For NbGaO4 (Cmmm), we look for the biaxial strain in the (001) plane that gives a volume per atom of 11.33 Å³ (within 0.02 Å³). Calculations with PET-OMat-S+D3(BJ) in UPET will tell us. We can only run the calculation at a fixed set of settings. These are 0, +0.5, +1 and +1.5 %.

Our starting point is 0 %. There the value is 11.22 Å³.

Physics tells us that stretching a crystal usually gives it more volume. The value is too low, so we step to +0.5 %. The result is 11.30 Å³.

The value improved but has not reached the target. We push on to +1.5 %. This gives 11.47 Å³.

The target lies between the results at +0.5 % and +1.5 %. So we try +1 %, which lies between them. It gives 11.39 Å³.

The search ends without a match. Settings +0.5 % and +1 % are neighbours, and the target of 11.33 Å³ falls between their results. Neither result is close enough. The nearer one is +0.5 %, at 11.30 Å³. Drawing a straight line between them, we would expect the target at about +0.67 %.